We search 12 crystals that contain tantalum for an effective electron mass of 0.289 mₑ, within 0.030 mₑ, with one PBEsol calculation in VASP 6.6.1 per candidate. Earlier calculations give the following values of band gap for the candidates.

```
candidate	structure	band gap (eV)
Ba3SrTaNbS9	P3m1	0.4
TaIn2SbO8	Cm	1.4
Ta3N5	Cmcm	1.1
Li2Ta3NbAg2O12	R3	2.0
ScTaO4	I4_1md	3.2
RbKTa2O6	Amm2	2.0
TaBi2AsO8	P2/c	3.2
Ba2ScTaO6	Pmm2	1.2
YTaO4	Pmn2_1	4.4
Li2TaNbO6	P4/m	2.0
ScTaSn2O6	P4/mmm	1.5
LaYTa2O8	P2	3.9
```

The choice uses the trend found earlier for crystals that contain tantalum: a larger band gap mostly comes with a larger effective electron mass.

1. The search begins with LaYTa2O8, with an effective electron mass of 1.681 mₑ.
2. Since the result is too high, we turn to a smaller band gap and take Ba3SrTaNbS9 (0.4 eV). It gives 0.301 mₑ.

This is the crystal sought, and the search ends.